Finding the pressure that gives Sr2H2BrCl (P4mm) the wanted minimum direct gap

The goal is a minimum direct gap of 5.186 eV for Sr2H2BrCl (P4mm), within 0.090 eV. We vary the pressure and calculate each setting with GLLB-SC in GPAW. We relax the crystal structures with PBEsol before these calculations. Only 0, 4, 8, 12 and 16 GPa are available as settings for the runs.

The first run, at 4 GPa, gives 6.419 eV. Since the value is too high and one point gives no direction, we add a run at 8 GPa, which yields 5.949 eV. Fitting a straight line to the last two runs puts the target near 14.5 GPa. We take 16 GPa, the closest setting, which yields 5.170 eV. This lies within the tolerance, so the search stops here after three runs.